This section finds the biaxial strain in the (100) plane that gives ZnHgTeSe (Pmm2) an in-plane stress of -0.507 GPa, within 0.060 GPa. All runs used SevenNet-0 as implemented in SevenNet. Only -1, -0.5, +0.5 and +1 % are available as settings for the runs.

The run at -0.5 % gives -0.317 GPa. It is known that more stretching needs more tensile stress. The result so far was too high, so the next setting was -1 %. This gave -0.634 GPa. Neither -1 % nor -0.5 % gives a result within the tolerance, although the two settings are neighbours and the target of -0.507 GPa lies between their results. The best result is -0.634 GPa, for -1 %. A straight line through both results reaches the target at roughly -0.80 %.